### Screening of crystals with the zinc-blende structure for a given lattice thermal conductivity at 300 K

Target: lattice thermal conductivity at 300 K of 65.2 W/(m K) (tolerance 4.0 W/(m K)). Candidates: 8 crystals with the zinc-blende structure. Method: PBEsol, the unnamed code, one candidate per run. For each candidate, the transverse speed of sound from earlier calculations is listed below.

| candidate | transverse speed of sound (km/s) |
|---|---|
| GaP | 3.6 |
| CdTe | 1.6 |
| GaAs | 2.9 |
| SiC | 7.6 |
| InSb | 1.9 |
| CdS | 1.9 |
| InP | 2.6 |
| AlAs | 3.3 |

Earlier results for crystals with the zinc-blende structure show that those with a higher transverse speed of sound mostly have a higher lattice thermal conductivity at 300 K. This guides the choice of candidates. Candidate 1: CdS, result 15.6 W/(m K). The value is too low. InP, whose transverse speed of sound is higher at 2.6 km/s, is calculated next and gives 66.4 W/(m K). This crystal is the one that was looked for.